The aim is to find the pressure at which Mn3Al6CoCu2 (P4/mmm) has a net spin moment per atom of 0.442 μB, to within 0.005 μB. The runs use PBEsol in GPAW 26.7.0. Only the settings 0, 5, 10 and 20 GPa are available, so the search is limited to these values.

The search opens with a run at 0 GPa, which gives 0.510 μB. The value from the first run, made at the extreme setting, is too high. With only one direction left, we take 5 GPa next. The result is 0.469 μB. A linear estimate based on the last two runs gives 8.3 GPa. Next is 10 GPa, the closest available setting, with a result of 0.445 μB. That result is close enough to the target of 0.442 μB, and we stop after three runs.